Which of 13 point defects in crystals that contain arsenic has a change in volume per atom of 1.6 %, within 0.2 %? Candidates are calculated one by one, using PBEsol in the unnamed code. Previous calculations provide the distance to the site's neighbours for each candidate, as follows.

```
candidate    crystal structure                      defect  mean distance to neighbours (Å)
Ga4In2Sb5As                 Pm  Pb-doped, cell of 24 atoms                             2.88
Cu3AsSe4                 I-42m  Ni-doped, cell of 32 atoms                             2.27
GaAl3As4                 P-3m1  Cd-doped, cell of 32 atoms                             2.74
Al2Ga4As5N                  Pm  Ge-doped, cell of 24 atoms                             2.43
Ga4InAs5                   R3m  Hg-doped, cell of 40 atoms                             2.58
MoAs                  P6_3/mmc   W-doped, cell of 32 atoms                             2.54
NbAsP                     C2/m  Se-doped, cell of 36 atoms                             2.40
AlGaSbAs                  Pmm2   C-doped, cell of 32 atoms                             2.02
Ga5SbAs4                    Cm  Si-doped, cell of 30 atoms                             2.38
InAs                  wurtzite  Sn-doped, cell of 36 atoms                             2.66
Al2Ga2As3P               P-4m2   C-doped, cell of 32 atoms                             2.01
TaSiAs                  P4/nmm                    12.5% Zr                             2.72
GaIn3Sb2As2                 Pm  Te-doped, cell of 32 atoms                             3.00
```

For point defects in crystals that contain arsenic, previous results indicate that the change in volume per atom is mostly larger where the distance to the site's neighbours is larger. The choice of the next candidate follows this trend.

First candidate: TaSiAs with 12.5% Zr, giving a change in volume per atom of 1.2 %. Next comes Cd-doped GaAl3As4, chosen for its larger distance to the site's neighbours of 2.74 Å because the last result was too low, and it yields 1.3 %. This is below the target, so a crystal with a larger distance to the site's neighbours was chosen next: Pb-doped Ga4In2Sb5As, whose distance to the site's neighbours is 2.88 Å. It gives 1.6 %. This is the crystal sought, and the search ends after three runs.